## Search over pressure for a chosen mean nearest-neighbour distance of Fe3Co2Cu7 (P-4m2)

For Fe3Co2Cu7 (P-4m2), the pressure giving a mean nearest-neighbour distance of 2.427 Å, to within 0.003 Å, was sought through a series of calculations with PBEsol in GPAW 26.7.0. Calculations could be carried out only at 0, 4, 8 and 16 GPa.

The search began at 0 GPa, where the calculation gave 2.480 Å.

The result up to this point was too high. Because pressure usually brings the atoms closer together, the setting was changed to 4 GPa. This gave 2.464 Å.

From the last two runs, a linear estimate placed the target at roughly 13.2 GPa. The nearest setting available was 16 GPa, which gave 2.425 Å.

With this value inside the tolerance, the search was complete after three runs.